The task is to find the pressure at which RePbSe2S2 (P3m1) has a density of 7.8 g/cm³, within 0.1 g/cm³, using rev-vdW-DF2 in VASP. Calculations are available only at 0, 1.5, 3 and 6 GPa.

The search starts at 0 GPa, which gives 7.5 g/cm³. The value so far is too low. Since pressure raises the density, the next setting is 1.5 GPa, which gives 7.8 g/cm³. That lies close enough to the target of 7.8 g/cm³, and the search stops here.